Target: a density of 8.204 g/cm³ (within 0.020 g/cm³) for BaSrHf2O6 (P4/mmm). The pressure is varied and each setting is calculated with PBEsol in the unnamed plane-wave code. The answer is limited to the computed settings, which are 0, 2.5, 5, 7.5 and 10 GPa.

The search begins at 0 GPa with a result of 7.982 g/cm³. So far the value is too low. It is known that pressure raises the density. Accordingly 5 GPa is tried next and yields 8.207 g/cm³. This satisfies the tolerance. No more settings are tried.